Finding a crystal with a chosen density among crystals of space group C222

Among 13 crystals of space group C222, the aim is to find one whose density is 9.300 g/cm³, within 0.200 g/cm³. Each candidate is calculated in turn with PBE using VASP.

The table below gives the mean atomic mass of every candidate, which is known in advance.

```
candidate    mean atomic mass (u)
TiTaSiC3                     48.8
Si2CO6                       18.2
ZrHfTa2O8                    63.3
Mg3Te2Se                     67.8
Ta2WSi6                      79.4
Zr2HfGeS8                    57.5
Cr2MoGe6                     70.6
TiCr2Si6                     35.6
ZrTi2NbO8                    34.0
Ge2BiSb3S8                   69.7
Ga3In3As4P2                  76.3
TiTa2Si6                     64.3
ZrPb2O6                      66.8
```

For crystals of space group C222, earlier results suggest that the density is mostly higher where the mean atomic mass is higher. The choice of candidates follows this trend. The search starts with TiTaSiC3, whose density comes out as 6.393 g/cm³. Since the value is too low, the search turns to a higher mean atomic mass, choosing Ga3In3As4P2 (76.3 u). It gives 4.956 g/cm³. Contrary to the rule of thumb, Ga3In3As4P2 took the value further from the target. The mean atomic mass is evidently not the only factor, and the search goes on. Since the value is too low, the search turns to a higher mean atomic mass, choosing Ta2WSi6 (79.4 u). It gives 9.205 g/cm³. This crystal is the one that was looked for, so the search ends after three runs.